Our goal is to find, among 10 films with (11-20) faces, a crystal with an electron affinity of 3.797 eV, to within 0.100 eV. The electron affinity is calculated with LDA in SIESTA, one candidate at a time. The crystal structures were relaxed beforehand with PBE, and these calculations start from those structures. The table below lists the band gap for each candidate, taken from earlier calculations.

| candidate | crystal structure | film | band gap (eV) |
|---|---|---|---|
| Sr2H3I(11-20) | P-3m1 | 8.5 Å | 2.506 |
| InGaZnO4(11-20) | R3m | 8.4 Å | 1.339 |
| BePdF6(11-20) | R-3 | 4.8 Å | 0.515 |
| In5AsP4(11-20) | R3m | 6.4 Å | 0.635 |
| Al2GaSb3(11-20) | P3m1 | 8.8 Å | 0.771 |
| AlInCu2Se4(11-20) | P-3m1 | 7.9 Å | 1.615 |
| AlGaSbP(11-20) | R3m | 4.1 Å | 1.645 |
| ScAlN2(11-20) | P3m1 | 10.0 Å | 2.331 |
| AlGa2In2As5(11-20) | R3m | 4.2 Å | 1.650 |
| SrPbCl4(11-20) | – | 8 Å, Pb at the surface | 3.237 |

To choose the next candidate, we lean on earlier results for films with (11-20) faces, which show that those with a larger band gap mostly have a smaller electron affinity. The first candidate is BePdF6(11-20), which gives 9.029 eV. The result exceeds the target. The next choice, ScAlN2(11-20), has a larger band gap of 2.331 eV and gives 2.071 eV. If we draw a straight line through the last two points, the target sits near a band gap of 1.881 eV. The nearest remaining candidate is AlGa2In2As5(11-20), at 1.650 eV, which gives 3.807 eV. That matches the target of 3.797 eV, and we can stop after three runs.